Finding the pressure at which CO2 (Cmce) reaches a target lattice parameter c

Using VASP 6.6.1 with HSE06+D3, we search for the pressure that gives CO2 (Cmce) a lattice parameter c of 6.32 Å, accepting any result within 0.01 Å of this value. Within the present set of calculations, the setting can take only the values 0, 0.5, 1 and 2 GPa, and values in between are not accessible.

We begin at 0 GPa, where the calculation yields 6.56 Å. As the current result is too high and pressure usually shortens the lattice parameters, the search continues on the side this indicates, with 1 GPa. That run gives 6.41 Å. From a straight line through the last two points, the target should lie at about 1.60 GPa. The closest setting that can be used is 2 GPa, which yields 6.32 Å. The target of 6.32 Å is thus met within the tolerance, which concludes the search.